# Searching films with (110) faces that contain nickel for a chosen maximum atomic spin moment

The task is to find which of 12 films with (110) faces that contain nickel has a maximum atomic spin moment of 2.96 μB, within 0.10 μB. The maximum atomic spin moment is calculated for one candidate at a time with PBEsol in SIESTA. For each candidate, the density of states near the Fermi level is already available from earlier calculations. The values are as follows.

```
candidate     crystal structure                    film  DOS within 0.2 eV of the Fermi level (states/eV per atom)
FeNiPt2(110)               Pmmm                   4.3 Å                                                      1.168
CoNi(110)                P4/mmm                   5.1 Å                                                      1.572
FeNi2(110)                    –  7 Å, Fe at the surface                                                      1.391
NiPt(110)                     –  8 Å, Pt at the surface                                                      1.643
Ni(110)                       –  7 Å, Ni at the surface                                                      1.771
Fe2Ni(110)               I4/mmm                   3.5 Å                                                      1.076
CoNiCu2(110)               Pmmm                   6.1 Å                                                      1.119
MnNi2Sn(110)            Heusler                   4.2 Å                                                      0.765
Ni2AuPt(110)                  –  8 Å, Au at the surface                                                      1.455
Ni3Pd(110)                 Pmmm                   8.3 Å                                                      1.734
MnAlNi2(110)            Heusler                   4.0 Å                                                      0.687
NiCu(110)                P4/nmm                   5.3 Å                                                      1.324
```

The search is guided by a trend seen in earlier results for films with (110) faces that contain nickel. Those with a higher density of states near the Fermi level mostly have a smaller maximum atomic spin moment.

First up is Ni3Pd(110), with a result of 0.75 μB. Too low, so we choose a lower density of states near the Fermi level. The next candidate is CoNiCu2(110) (1.119 states/eV per atom), which gives 1.69 μB. The target lies above this result, so the search continues with MnNi2Sn(110), which has a lower density of states near the Fermi level of 0.765 states/eV per atom. It yields 3.77 μB. Too high, so we choose a higher density of states near the Fermi level. The next candidate is Fe2Ni(110) (1.076 states/eV per atom), which gives 2.90 μB. This is the crystal the search was looking for.